Which of 11 crystals that contain nitrogen has a shear modulus of 52.3 GPa, within 3.0 GPa? We answer this by calculating the shear modulus with MACE-MPA-0 in MACE 0.3.16, one candidate after the other. For each candidate, the formation energy is already available from earlier calculations. The values are as follows.

| candidate | structure | formation energy (eV/atom) |
|---|---|---|
| Zr3HfCr2N6 | P-62m | −1.1598 |
| Hf3NbN4 | Pmmm | −1.6225 |
| Sc3AlN | Pm-3m | −1.1038 |
| ZrTa2N3 | C2/m | −1.2087 |
| Sc2AlGa3P3N3 | Cm | −0.7977 |
| AlIn3N4 | P3m1 | −0.2609 |
| GaIn5N6 | Pmm2 | −0.0233 |
| Mg3ZnSi4N8 | P1 | −1.1426 |
| Hf2Nb3VN6 | P3m1 | −1.2467 |
| ZrHf2CN2 | C2 | −1.5881 |
| TiCdN2 | I-42d | −0.7015 |

In earlier results for crystals that contain nitrogen, the shear modulus has mostly been lower where the formation energy is higher, so the formation energy serves as a guide for picking candidates.

We start with AlIn3N4, which gives 58.8 GPa.

The result is above the target. We move to a crystal with a higher formation energy, GaIn5N6 at −0.0233 eV/atom, and obtain 51.9 GPa.

This is the crystal the search was looking for.